### Picking a crystal by its ionisation energy from films with (11-20) faces that contain selenium

Which of these 12 films with (11-20) faces that contain selenium has an ionisation energy of 6.48 eV, within 0.06 eV? We calculate the ionisation energy for one candidate at a time, using HSE06@PBE in GPAW 26.7.0. A different method, PBE, was used earlier to relax the crystal structures. From earlier calculations we already know the band gap of each candidate. Here they are:

\begin{tabular}{lrrr}
\hline
candidate & crystal structure & film & band gap (eV) \\
\hline
NaSbSeS(11-20) & R3m & 4.1 Å & 2.5 \\
ZnCdSe2(11-20) & R3m & 4.2 Å & 2.9 \\
Cd5SeS4(11-20) & R3m & 4.2 Å & 2.9 \\
SrSnSe2(11-20) & R-3m & 8.8 Å & 2.1 \\
Ca3Se2S(11-20) & P-6m2 & 6.1 Å & 2.8 \\
Cd3TeSe2(11-20) & P3m1 & 6.7 Å & 2.1 \\
Cd3Hg3Te2Se4(11-20) & – & 7 Å, Se at the surface & 1.3 \\
AgSbTeSe(11-20) & P3m1 & 4.2 Å & 2.4 \\
MgCdSeS(11-20) & P3m1 & 6.3 Å & 3.1 \\
NaBiSeS(11-20) & R3m & 8.3 Å & 2.4 \\
Ge2SnTe2Se(11-20) & P3m1 & 8.5 Å & 1.1 \\
Y2Al2SeO5(11-20) & – & 11 Å, Se at the surface & 3.9 \\
\hline
\end{tabular}

Earlier results tell us something useful about films with (11-20) faces that contain selenium: when the band gap is larger, the ionisation energy is mostly higher as well. This guides which candidate we pick.

Our first candidate, Cd3TeSe2(11-20), gives 6.03 eV. To bring the value up, we go to a crystal with a larger band gap: NaSbSeS(11-20), at 2.5 eV. This gives 5.19 eV. This time the rule of thumb did not work: the result for NaSbSeS(11-20) moved away from the target. Other things besides the band gap matter, and the search goes on. To bring the value up, we go to a crystal with a larger band gap: Y2Al2SeO5(11-20), at 3.9 eV. This gives 7.64 eV. A straight line through the last two results puts the target at a band gap of about 3.2 eV. Of the crystals left, MgCdSeS(11-20) comes nearest, with 3.1 eV, and it gives 6.59 eV. We are above the target, which points to a smaller band gap. The next candidate is ZnCdSe2(11-20), with a band gap of 2.9 eV, and it gives 6.47 eV. This is the one we were after, with the target of 6.48 eV met, and the search ends after five runs.